For SrCaTi2O6 (P4/mmm), the pressure is sought at which the mean nearest-neighbour distance equals 2.093 Å within a tolerance of 0.001 Å. The mean nearest-neighbour distance is calculated with PET-OMat-S using UPET 0.3.1. Calculations are available only at 0, 2.5, 5 and 7.5 GPa.

A first calculation at 0 GPa yields 2.112 Å.
Pressure usually brings the atoms closer together, as is known. As the value so far is too high, the search continues with 2.5 GPa, which produces 2.102 Å.
The last two results, joined by a straight line, point to about 4.7 GPa. The nearest available setting is used, at 5 GPa, and gives 2.093 Å.
The value is thus close enough to the target of 2.093 Å, and the search concludes.

All runs are listed in the following table in the order of their execution.

| pressure (GPa) | mean nearest-neighbour distance (Å) |
|---|---|
| 0 | 2.112 |
| 2.5 | 2.102 |
| 5 | 2.093 |